The question is at which pressure the lattice parameter c of Mg3Sb2 (P-3m1) reaches 7.0090 Å, within 0.0100 Å. We answer it with PET-MAD-S 1.6 calculations in UPET 0.3.1. Any run has to use one of 0, 1, 2, 3 and 4 GPa. Settings in between are not available.

The first run, at 0 GPa, gives 7.2333 Å. So far the result is too high. The physics helps here: pressure usually shortens the lattice parameters. Following that, we run 1 GPa and obtain 7.1727 Å.

From the last two runs, a straight line gives about 3.7 GPa. Closest available is 4 GPa, which gives 7.0156 Å. This is close enough to 7.0090 Å, within the tolerance. The search ends after three runs.